We calculate the work function of 12 films that contain zirconium one by one with LDA in GPAW until one reaches 4.18 eV within 0.04 eV.

For each candidate, the mean nearest-neighbour distance is already known from earlier calculations:

```json
[
  {"candidate": "ZrTiN2(110)", "crystal structure": "P4/mmm", "film": "6.6 Å", "mean nearest-neighbour distance (Å)": 2.117},
  {"candidate": "ZrN(10-10)", "crystal structure": "NiAs type", "film": "8.2 Å", "mean nearest-neighbour distance (Å)": 2.202},
  {"candidate": "ZrSiS(100)", "crystal structure": "P4/nmm", "film": "8.8 Å", "mean nearest-neighbour distance (Å)": 2.530},
  {"candidate": "ZrPt4Si2Ge(100)", "crystal structure": "–", "film": "7 Å, Zr at the surface", "mean nearest-neighbour distance (Å)": 2.435},
  {"candidate": "ZrTiSi3Ge(100)", "crystal structure": "C2", "film": "8.6 Å", "mean nearest-neighbour distance (Å)": 2.516},
  {"candidate": "SrZrSi2(100)", "crystal structure": "–", "film": "9 Å, Zr at the surface", "mean nearest-neighbour distance (Å)": 2.684},
  {"candidate": "ZrTiSi2(010)", "crystal structure": "P2_1/m", "film": "7.3 Å", "mean nearest-neighbour distance (Å)": 2.475},
  {"candidate": "ZrB2(11-20)", "crystal structure": "P6/mmm", "film": "7.8 Å", "mean nearest-neighbour distance (Å)": 1.984},
  {"candidate": "LiZrSiP(100)", "crystal structure": "P4/nmm", "film": "5.3 Å", "mean nearest-neighbour distance (Å)": 2.474},
  {"candidate": "ZrHfAs4(100)", "crystal structure": "Pmn2_1", "film": "5.5 Å", "mean nearest-neighbour distance (Å)": 2.660},
  {"candidate": "ScZr2C3(001)", "crystal structure": "I4/mmm", "film": "6.9 Å", "mean nearest-neighbour distance (Å)": 2.247},
  {"candidate": "Zr2Hf3Ge10(001)", "crystal structure": "–", "film": "9 Å, Zr at the surface", "mean nearest-neighbour distance (Å)": 2.609}
]
```

For films that contain zirconium, earlier results show that the work function mostly rises with the mean nearest-neighbour distance, with a larger mean nearest-neighbour distance giving a larger work function. This steers the search.

Our first calculation, for ZrHfAs4(100), yields a work function of 4.76 eV. We are above the target and move to a smaller mean nearest-neighbour distance: ZrPt4Si2Ge(100), at 2.435 Å, yields 4.26 eV. To bring the value down, we take ScZr2C3(001), a crystal with a smaller mean nearest-neighbour distance of 2.247 Å. The result is 4.69 eV. ScZr2C3(001) does not follow the rule of thumb: its result moves away from the target. Other factors besides mean nearest-neighbour distance play a part, and we keep searching. To bring the value down, we take ZrB2(11-20), a crystal with a smaller mean nearest-neighbour distance of 1.984 Å. The result is 4.17 eV. This crystal is the one the search looks for, so it ends here.